Determination of the thickness of a film with (001) faces at which AlN (rock salt) attains a prescribed minimum direct gap

Calculations with PBEsol+D3, performed in PySCF, are used to find the thickness of a film with (001) faces that brings the minimum direct gap of AlN (rock salt) to 3.256 eV within 0.020 eV. The geometries were not relaxed in these calculations but had been optimized earlier with PBEsol. The settings accessible to the calculations are restricted to 4, 6.1, 8.1 and 10.1 Å.

The search is started at 10.1 Å, which yields 3.604 eV.

A value that was too high was obtained at the extreme setting used first, so that only one side of the range was left to be searched. The calculation with 8.1 Å gave 3.560 eV.

The previous step went in the right direction but not far enough. The next calculation is therefore performed further on, at 6.1 Å, and gives 3.443 eV.

The target has not yet been reached in the direction taken, and the search is continued at 4 Å, where 3.266 eV is obtained.

The result therefore agrees with the target of 3.256 eV within the tolerance, so no further runs were made. In total, four runs were required.